Finding the thickness of a film with (111) faces that gives CoCu2 (fluorite) a target mean nearest-neighbour distance

The goal is the thickness of a film with (111) faces that brings the mean nearest-neighbour distance of CoCu2 (fluorite) to 2.331 Å, within 0.001 Å. We calculate with PBEsol in GPAW. For this question, the data set offers runs at 6.3, 9.4, 12.5 and 15.6 Å and nowhere else.

The search begins at 9.4 Å, which gives 2.321 Å. Since the value is too low and one run gives no direction, the next run goes to 12.5 Å. It returns 2.324 Å. The value moves toward the target without reaching it. We continue to 15.6 Å and obtain 2.331 Å. That matches the target of 2.331 Å within the tolerance, and the search ends after three runs.